At which thickness of a film with (110) faces does the work function of AgAu (P4/mmm) reach 4.56 eV, within 0.01 eV? This is answered by calculations with PBEsol in SIESTA. The structures used here had been relaxed beforehand with a different method, PBE. We can perform runs at 4.1, 6.2, 8.2 and 10.3 Å, but at no other settings.

We begin at 10.3 Å, which yields 4.49 eV.
The starting setting was the most extreme one available, and the value it produced was too low. It follows that the answer must lie among the settings on one side only. The next step therefore takes 6.2 Å, with the result 4.56 eV.
With this the target of 4.56 eV is met within the tolerance, and the search is complete.